# Screening crystals of space group C2/m that contain oxygen for a target minimum direct gap

Target: a minimum direct gap of 4.8 eV, within 0.1 eV. Candidates: 11 crystals of space group C2/m that contain oxygen. Method: PBE in VASP, one candidate at a time. Before these calculations, all structures had been relaxed with PBEsol. The mean atomic mass is already known for each candidate:

| candidate | mean atomic mass (u) |
|---|---|
| MgZnO2 | 30 |
| Pb2OF5 | 66 |
| Ge2OF5 | 32 |
| Mg2As2O7 | 28 |
| BaCO3 | 39 |
| SiGeO4 | 27 |
| Al2O3 | 20 |
| Sn2OF5 | 44 |
| LiNbO3 | 30 |
| Li3Al2GaO6 | 20 |
| Sr4NbRhO8 | 48 |

In earlier results for crystals of space group C2/m that contain oxygen, the mean atomic mass and the minimum direct gap mostly move in opposite directions. A higher mean atomic mass points to a smaller minimum direct gap. This guides the search.

The search begins with Sn2OF5, which gives 2.5 eV.

The result is below the target. Next is Al2O3, whose mean atomic mass is lower, at 20 u. It gives 4.8 eV.

The search is complete. This is the crystal it was looking for.